We want to find the share of Ba replaced by Pb at which BaSe (rock salt) has a mean nearest-neighbour distance of 3.11 Å, within 0.01 Å. The runs are done with PBEsol, using Quantum ESPRESSO. We should keep in mind that runs can only be made at the following settings: 0, 25, 50, 75 and 100 %.

At 50 %, the starting point, the result is 3.17 Å.

We are too high, but one run does not show which direction lowers the value. A second run at 25 % gives 3.23 Å.

A linear estimate from the last two runs puts the target at roughly 75 %. The nearest setting is 75 %, which gives 3.11 Å.

The value at 75 %, 3.11 Å, meets the target of 3.11 Å, so we stop after three runs.